### Biaxial strain in the (10-10) plane and the mean nearest-neighbour distance of Ti3TaAl2C2 (P3m1)

For Ti3TaAl2C2 (P3m1), the biaxial strain in the (10-10) plane is varied until the mean nearest-neighbour distance lies within 0.0010 Å of 2.3140 Å. The mean nearest-neighbour distance at each setting is calculated with r2SCAN in VASP. Runs are available only at -0.75, 0, +0.75 and +1.5 %.

We begin at 0 % and obtain 2.3059 Å.

The last result is too low. Given that stretching a crystal usually moves its atoms apart, the search continues with +0.75 %. The result there is 2.3099 Å.

From the last two runs, a straight line places the target at roughly +1.52 %, so the nearest available setting, +1.5 %, is run next and gives 2.3138 Å.

The search is complete after three runs, since this value is within the tolerance.